# Screening crystals of two elements for a chosen value of the effective electron mass

Which of 12 crystals of two elements has an effective electron mass of 0.51 mₑ, within 0.02 mₑ, is settled here by calculating the candidates one after another with PBEsol in FLEUR MaX-R8.1. Relaxed structures were taken from a prior step with r2SCAN. Listed in the following table is the band gap of each candidate, as obtained in earlier calculations.

| candidate | structure | band gap (eV) |
|---|---|---|
| CaO | rock salt | 3.6 |
| ZnO | P4_2/mnm | 0.7 |
| GaP | wurtzite | 1.3 |
| SiGe | zinc blende | 0.5 |
| BeO | P4_2/mnm | 7.1 |
| Na3Sb | P6_3/mmc | 0.4 |
| BeTe | zinc blende | 1.9 |
| Rb2S | antifluorite | 1.9 |
| Cu2Se | Pn-3m | 1.6 |
| K3Sb | P6_3/mmc | 0.4 |
| SrO | rock salt | 3.2 |
| AlF3 | ReO3 type | 7.7 |

Within crystals of two elements, earlier results show that the effective electron mass is mostly larger where the band gap is larger. This tendency guides the selection.

For ZnO, the first candidate, the effective electron mass comes out as 0.15 mₑ. With the value too low, BeO follows, having a larger band gap of 7.1 eV. It gives 0.58 mₑ. Next comes CaO, chosen for its smaller band gap of 3.6 eV because the last result was too high, and it yields 0.56 mₑ. The result is too high, so the next candidate should have a smaller band gap: SrO, at 3.2 eV, which gives 0.51 mₑ. Here the tolerance is met, and this crystal is the one that was looked for.